The question is at which share of S replaced by Se the lattice parameter c of P2S3 (P2_1/c) reaches 11.471 Å, within 0.030 Å. Calculations with HSE06+D3 in VASP answer it. No runs can be made at settings other than 0, 16.7, 50, 91.7 and 100 %.

A first run at 100 % gives 12.125 Å.

The first run used a setting at one end of the range. Its result was too high. Only settings on one side now remain. The next run uses 50 %. It gives 11.809 Å.

The last step went the right way but not far enough. The next run is at 0 %, further on. It gives 11.480 Å.

This value is within the tolerance around the target of 11.471 Å. The search is complete after three runs.

All runs from this protocol are collected in the following table. They appear in the order of execution.

```
share replaced (%)   c (Å)
100                 12.125
50                  11.809
0                   11.480
```